### Searching crystals that contain magnesium for a target effective electron mass

One at a time, candidates from 9 crystals that contain magnesium are calculated with BLYP in SIESTA until one shows an effective electron mass of 0.225 mₑ, within 0.005 mₑ. The structures entering these calculations are those obtained earlier by relaxation with PBEsol. The band gap of every candidate is known from previous calculations and is collected in the following table.

| candidate | structure | band gap (eV) |
|---|---|---|
| Mg2SnO4 | P-3m1 | 2.224 |
| Mg2AlGa3O8 | R-3m | 3.642 |
| MgGeO3 | R-3 | 3.886 |
| MgZnAlGa3O8 | R3m | 3.321 |
| Mg2GeO4 | P-3m1 | 3.583 |
| MgScGaO4 | R3m | 3.360 |
| MgPb6Se7 | R-3m | 0.446 |
| Mg2SiO4 | P-3m1 | 4.948 |
| MgSiO3 | R-3 | 6.258 |

The choice of candidates rests on earlier results for crystals that contain magnesium: in these, a larger band gap usually comes with a larger effective electron mass.

The search starts with MgSiO3, which gives 0.397 mₑ.

Since the value is too high, Mg2SnO4 is chosen next for its smaller band gap of 2.224 eV. It yields 0.331 mₑ.

The value exceeds the target, so the search moves to a smaller band gap, taking MgPb6Se7 (0.446 eV). Its result is 0.223 mₑ.

The value matches 0.225 mₑ within the tolerance, so this is the crystal sought.